# Finding a given Young's modulus among crystals that contain aluminium

The aim is to identify, among 12 crystals that contain aluminium, a crystal with a Young's modulus of 357.8 GPa within 10.0 GPa, calculating the Young's modulus of one candidate after another with PET-MAD-S 1.6+D3(BJ) in UPET. Values of the formation energy from earlier calculations are available for all candidates and are shown below.

| candidate | structure | formation energy (eV/atom) |
|---|---|---|
| Sc2Al2GaN5 | R-3m | -1.5520 |
| AlInS3 | R32 | -1.0464 |
| Al2Ga2InN5 | Cm | -0.9618 |
| Al2AsPSe4S4 | P2 | -0.5553 |
| Al2Ga8Sb6AsP3 | P1 | -0.3026 |
| Al4SbAs3 | R3m | -0.4747 |
| Sc4AlGaIn2N8 | Cm | -1.3360 |
| Al3In3As2P4 | Cm | -0.4918 |
| Al3AsP2 | Cm | -0.6658 |
| Al2BAsP2 | I-4m2 | -0.3335 |
| Al2Ga3InN6 | P1 | -0.9260 |
| AlGa4N5 | R3m | -0.9127 |

For crystals that contain aluminium, earlier calculations indicate that where the formation energy is higher, the Young's modulus is mostly lower. This trend steers the search.

The first candidate is Al2Ga3InN6, with a calculated Young's modulus of 267.9 GPa. To bring the result up, a crystal with a lower formation energy is needed, and Sc4AlGaIn2N8, with a formation energy of -1.3360 eV/atom, gives 336.1 GPa. A linear estimate through the previous two points places the target at a formation energy near -1.4665 eV/atom. Of the untried candidates, Sc2Al2GaN5 with -1.5520 eV/atom lies closest and comes out at 415.9 GPa. After three runs, the closest result remains that of Sc4AlGaIn2N8, at 336.1 GPa. The search rule and the values obtained so far indicate that the wanted crystal has a formation energy between -1.5520 eV/atom and -1.3360 eV/atom, and as no untried candidate lies in that range, the search ends without a match.